### Locating the biaxial strain in the (001) plane that yields a desired volume per atom for SrLuCuS3 (Cmcm)

Using VASP with r2SCAN, we search for the biaxial strain in the (001) plane that brings the volume per atom of SrLuCuS3 (Cmcm) to 22.073 Å³ within 0.070 Å³. Calculations are available only at -1.5, 0, +1.5 and +3 %.

A first calculation at 0 % returns 21.092 Å³. The value obtained so far is too low. It is known that stretching a crystal usually gives it more volume, so the search moves to +1.5 % and obtains 21.578 Å³. Drawing a straight line through the last two results points to about +3.0 %. The run at +3 %, closest to this, gives 22.073 Å³. This lies within the tolerance, and the search ends after three runs.